### The volume per atom of PbTe (rock salt) as a function of pressure

Using r2SCAN in GPAW, we search for the pressure that gives PbTe (rock salt) a volume per atom of 33.206 Å³, within a tolerance of 0.070 Å³. Only the settings 0, 0.5, 1 and 2 GPa can actually be computed here.

Starting at 0 GPa, we obtain 34.687 Å³. We are too high at the moment. Recall that pressure lowers the volume per atom. Following that, we try 1 GPa next, which gives 33.919 Å³. From a linear estimate, the target should lie near 1.93 GPa. The closest setting available is 2 GPa, giving 33.235 Å³. This lands close enough to 33.206 Å³, and we stop.